NbReWS6 (single layer): locating the biaxial strain in its plane that yields a chosen mean nearest-neighbour distance

This entry records a search for the biaxial strain in its plane at which NbReWS6 (single layer) has a mean nearest-neighbour distance of 2.407 Å, to within 0.001 Å. All runs use PET-OMAD-S+D3(BJ) in UPET. No settings other than 0, +1.2, +2.4 and +3.6 % could be computed in this series.

At +1.2 %, the result was 2.393 Å.

It is known that stretching a crystal usually moves its atoms apart. As the present value is too low, the search moved to +3.6 %, which gave 2.406 Å. This result falls within the accepted tolerance around the target of 2.407 Å. No further setting was tested.